This entry seeks, among 14 crystals of space group Pnma, one with a Young's modulus of 147.4 GPa, within 10.0 GPa. The Young's modulus is calculated for one candidate at a time with PET-OMat-S in UPET. Below, the mean nearest-neighbour distance of each candidate is given as found in earlier calculations.

\begin{tabular}{lr}
\hline
candidate & mean nearest-neighbour distance (Å) \\
\hline
PtSi & 2.4297 \\
ZnBiS & 2.5324 \\
Co2As & 2.3122 \\
CaCuBi & 2.8843 \\
NiSi & 2.2882 \\
CoReP & 2.2248 \\
Li2S & 2.4275 \\
ThP2 & 2.7419 \\
CrP & 2.3051 \\
ZnAsS & 2.3840 \\
LiFeAsO4 & 1.8410 \\
SrMgO2 & 2.1813 \\
ZnSbS & 2.4891 \\
AgBiS & 2.5449 \\
\hline
\end{tabular}

Among crystals of space group Pnma, a larger mean nearest-neighbour distance has mostly gone with a lower Young's modulus in earlier results, and the search uses this to choose. For CaCuBi, the first candidate, the calculation gives 58.8 GPa. Since the result falls short of the target, ThP2 follows, its mean nearest-neighbour distance being smaller at 2.7419 Å. The result is 154.1 GPa. The search ends here, since this crystal meets the target of 147.4 GPa.